We want the Fermi velocity of CuPd (CsCl type) at 3.480 ×10⁵ m/s, within 0.010 ×10⁵ m/s. Calculations with r2SCAN in the unnamed code tell us which pressure achieves this. Runs are available at 0, 4, 8, 12 and 16 GPa and at no other setting, so the answer must be one of these.

The first run, at 0 GPa, gives 3.448 ×10⁵ m/s. Our first choice is the setting at one end of the range, and the result is too low. Only one side is left to search. We continue with 4 GPa, which gives 3.503 ×10⁵ m/s. No available setting meets the tolerance. The target of 3.480 ×10⁵ m/s falls between 0 GPa and 4 GPa, of which 4 GPa comes closer with 3.503 ×10⁵ m/s. Interpolating linearly between them, we expect the target at roughly 2.3 GPa.